Goal: a reflectance at 589 nm of 32.02 % for Al4C3 (R-3m), within 0.20 %, by adjusting the share of Al replaced by Ga. All runs use r2SCAN in VASP. In this workflow I am limited to the settings 0, 25, 62.5, 87.5 and 100 %.

My first run is at 0 % and gives 23.07 %. Because the first run, at the end of the range, gave a value that was too low, I could only move in one direction. I chose 25 % and obtained 24.61 %. That moved toward the target without reaching it. I continue in the same direction to 62.5 % and get 28.61 %. Drawing a straight line through the last two points, I expect the target at about 94 %. The run at 100 %, the nearest setting, gives 31.89 %. That is within the tolerance, so the search stops here.